The following question is considered: at which strain along [001] under uniaxial stress is a minimum direct gap of 4.08 eV obtained for LaLuAl2O6 (I-42m), within 0.02 eV? It is answered by calculations with r2SCAN in VASP. Prior to these calculations, the structures had been relaxed with PBE. The settings open to calculation are restricted to 0, +1.2, +2.4 and +3.6 %.

At 0 %, the first run yields 4.40 eV. A value that is too high was obtained in the first run, which used the end point of the range of settings. The remaining settings all lie on one side of it, and +1.2 % is taken next. It gives 4.30 eV. From a straight line through the two most recent results, the target is expected at about +3.8 %. At +3.6 %, the closest setting available, 4.07 eV is obtained. This value lies within the tolerance of the target, so the search is concluded after three runs.